Adjusting share of P replaced by As to reach a target density in LaP (rock salt)

To find the share of P replaced by As at which LaP (rock salt) has a density of 5.396 g/cm³ within 0.050 g/cm³, runs at several settings are calculated with PBEsol in VASP. Calculations are available only at 0, 25, 50, 75 and 100 %.

At 50 %, the first calculation gives 5.772 g/cm³. As the value exceeds the target and the direction is not yet known, the next run is at 0 %. It gives 5.287 g/cm³. With the target between the results at 0 % and 50 %, 25 % is chosen next, between the two. It yields 5.533 g/cm³. Since 0 % and 25 % are neighbouring settings whose results bracket the target of 5.396 g/cm³, and neither is within the tolerance, no setting fits. The best available is 0 %, giving 5.287 g/cm³. Joining the two results by a straight line suggests about 11 %.